The question is which pressure brings the volume per atom of SnPbBi2O6 (R32) to 15.66 Å³, within 0.07 Å³. Calculations with PBEsol in VASP answer it. Runs are available only at 0, 2.5, 5 and 7.5 GPa.

Starting at 0 GPa, the calculation gives 16.58 Å³. The result so far is too high, and pressure lowers the volume per atom. This points to 5 GPa, which gives 15.63 Å³. The result lies within tolerance. Total: two runs. Interpolating between the runs gives about 4.84 GPa for exactly 15.66 Å³.